The aim is to find the biaxial strain in the (001) plane at which Fe2Co (Fmmm) has a density of 8.42 g/cm³, within 0.02 g/cm³. Method: MEAM in LAMMPS 22 Jul 2025. The search is limited to -3, -2, -1 and 0 %, as runs at other settings are not possible.

A run at 0 % yields 8.21 g/cm³. The value so far is too low. Since stretching a crystal usually lowers its density, the next setting is -2 %. It gives 8.43 g/cm³. This meets the target of 8.42 g/cm³ within the tolerance, and the search ends after two runs.